We want to find, among 16 crystals that contain nickel, one with a maximum atomic spin moment of 0.799 μB (within 0.100 μB). Each candidate is calculated in turn using revPBE in FLEUR. All structures used here come from an earlier relaxation with PBE. From earlier calculations, the density of states near the Fermi level of each candidate is already known:

| candidate | DOS within 0.2 eV of the Fermi level (states/eV per atom) |
|---|---|
| FeNiIr2 (P4/mmm) | 1.2 |
| CoNi2Ru (F-43m) | 1.4 |
| Co3NiPdPt (Pmm2) | 1.2 |
| CoNiSi (half-Heusler) | 1.5 |
| MnCo2Ni (I4/mmm) | 1.4 |
| FeCoNi2 (F-43m) | 1.1 |
| FeNi (P3m1) | 0.9 |
| NiPd (R-3m) | 1.6 |
| NiPt2 (fluorite) | 1.2 |
| Ni2Pd (CdI2 type) | 1.6 |
| CoNiCu2 (Cmmm) | 1.2 |
| FeNiPt2 (Pmmm) | 1.0 |
| Mn3NiPdPt (Pmm2) | 0.5 |
| InCo2Ni (I4/mmm) | 1.3 |
| MnNiSb (half-Heusler) | 0.3 |
| CoNiPd2 (Cmmm) | 1.4 |

In crystals that contain nickel, the density of states near the Fermi level and maximum atomic spin moment have tended to move in opposite directions in earlier results: a higher density of states near the Fermi level mostly means a smaller maximum atomic spin moment. That guides the search.

1. I started with FeNi, whose maximum atomic spin moment comes out as 2.600 μB.
2. Since the result is too high, I moved to a crystal with a higher density of states near the Fermi level, namely NiPd (1.6 states/eV per atom), which gives 0.841 μB.

This crystal matches the target within tolerance, which ends the search.